Searching crystals that contain antimony for a given elastic constant C11

Here the aim is to find, among 11 crystals that contain antimony, one with an elastic constant C11 of 87 GPa, within 2 GPa. The calculations use SevenNet-0 in SevenNet and cover one candidate at a time.

The following table collects known values. It lists the mean nearest-neighbour distance of each candidate, as found in earlier calculations.

```
candidate,mean nearest-neighbour distance (Å)
Pt2Sb3 (P6_3/mmc),2.78
ZnAgSbO4 (I-4),1.99
Al3InSb2P2 (R3m),2.49
GaIn3Sb4 (P-43m),2.78
K4NaCuSb2 (R-3m),3.13
Ga7Sb2P5 (R3m),2.40
Al2SbAs (P-4m2),2.55
InSb (wurtzite),2.87
GaAlSb2 (R3m),2.69
Mg2Sb (antifluorite),2.98
Al2In4Sb5P (P3m1),2.72
```

Earlier results for crystals that contain antimony show that those with a larger mean nearest-neighbour distance mostly have a lower elastic constant C11. This guides the choice.

1. The first candidate is InSb. Its elastic constant C11 comes out as 55 GPa.
2. This falls short of the target. The next crystal, Ga7Sb2P5, has a smaller mean nearest-neighbour distance of 2.40 Å. Its result is 93 GPa.
3. A linear estimate from the last two results places the target near a mean nearest-neighbour distance of 2.47 Å. The closest remaining candidate is Al3InSb2P2 (2.49 Å). It gives 88 GPa.

The value is close enough to 87 GPa. This crystal is therefore the answer.